For 10 sheets that contain platinum I look for an ionisation energy of 5.38 eV, allowing 0.07 eV. The ionisation energy is calculated in GPAW with PBE, one candidate after another. From earlier calculations, the candidates have the mean nearest-neighbour distances shown here.

| candidate | mean nearest-neighbour distance (Å) |
|---|---|
| PtO2 | 2.0474 |
| Pt3Se4S2 | 2.4619 |
| Zr3PtSeS7 | 2.4888 |
| Zr2PtSnS8 | 2.4815 |
| PtPbSe4 | 2.5888 |
| Pt2SnTe6 | 2.7299 |
| PtTe2 | 2.7011 |
| PtSnSe3S | 2.5216 |
| PtSn2S6 | 2.4814 |
| PtSnS4 | 2.4396 |

I choose candidates with the help of earlier results for sheets that contain platinum: in these, the mean nearest-neighbour distance and the ionisation energy mostly move in opposite directions, so a larger mean nearest-neighbour distance points to a lower ionisation energy.

Pt3Se4S2 comes first and gives 5.90 eV. To bring the value down I take PtPbSe4, whose mean nearest-neighbour distance of 2.5888 Å is larger. It yields 5.34 eV. So this is the crystal the search was meant to find.